For BaCdAs2O7 (P-1), the volume per atom is to reach 14.36 Å³, within 0.04 Å³. The biaxial strain in the (001) plane needed for this is found with PBEsol calculations in GPAW. Runs are available only at -1.5, 0, +1.5 and +3 %.

At 0 %, the first run gives 14.59 Å³. So far the value is too high. It is known that stretching a crystal usually gives it more volume. The search therefore moves to −1.5 %, which gives 14.36 Å³. The result is close enough to the target. The search took two runs.